Screening crystals that contain nitrogen for a chosen band gap

Goal: among 13 crystals that contain nitrogen, find one whose band gap is 1.17 eV within 0.10 eV. Calculations use HSE06@PBE in GPAW 26.7.0, one crystal at a time. The relaxed structures come from PBE.

Known values of the mean atomic mass for the candidates:

```
candidate,mean atomic mass (u)
Be2InN2Cl (P-6m2),33
AlIn3N4 (Cm),53
SiC2N4 (Cc),15
Cd2SiSnN4 (Pc),53
ZrRuN2 (R-3m),55
YAl4BN6 (P3m1),24
AlGaIn2N4 (I-42m),48
GeC2N4 (Pn-3m),22
Ga3InN4 (P3m1),48
YGaN2 (Cm),47
Y2AlBN4 (Cm),34
Mg2SiSnN4 (I-4),31
GaAlN2 (Pca2_1),31
```

We use a trend from earlier results for crystals that contain nitrogen: where the mean atomic mass is higher, the band gap is mostly smaller. First candidate: Ga3InN4, with 1.44 eV. This is too high, so we pick a crystal with a higher mean atomic mass: AlIn3N4, at 53 u. It gives 1.24 eV. That is the crystal we were after. The search ends.